For LaYAl2O6 (R32), the strain along [11-20] under uniaxial stress giving a volume per atom of 10.68 Å³ within 0.01 Å³ is searched for, using PBEsol as implemented in VASP 6.6.1. The settings considered here are restricted to 0, +1.2, +2.4 and +3.6 %.

The first run, at 0 %, yields 10.46 Å³. It is known that stretching a crystal usually gives it more volume. With the current value too low, the calculation was therefore repeated at +1.2 %, which yielded 10.54 Å³. A linear estimate from the last two runs places the target near +3.3 %. The closest setting available is +3.6 %, and it yields 10.68 Å³. This lies within the tolerance, and the search was concluded after three runs.